At what share of As replaced by P does the band gap of AlAsO4 (I-4) come to 4.42 eV, give or take 0.05 eV? This search answers the question with PBE calculations run in CP2K 2026.2. The crystal structures used here had been relaxed beforehand with PBEsol. Runs are available at 0, 25, 50, 75 and 100 % and at no other settings.

We begin at 100 % and obtain 5.69 eV.

With the first run at a limit of the range and its value too high, the remaining choices all lie on one side. The run at 75 % yields 4.92 eV.

A straight line through the last two runs reaches the target at about 59 %. The nearest available setting is 50 %, which gives 4.59 eV.

Since the last step helped but did not go far enough, we move on in the same direction to 25 %. The result is 4.40 eV.

With this result inside the tolerance, we stop after four runs.

By interpolation between the runs, exactly 4.42 eV would fall at roughly 27.6 %.